The question is this. At which pressure does the refractive index of AlH3 (R-3c) reach 2.39, within 0.01? We answer it with calculations using PBEsol in VASP. Only a fixed set of settings can be run: 0, 5, 10, 15 and 20 GPa.

Our first run is at 20 GPa. It yields 2.50.

The first setting tried was the outermost one available. The value it produced was too high. Only one direction is left open. The next run uses 10 GPa and returns 2.40. This meets the target of 2.39 within the tolerance. The search took two runs.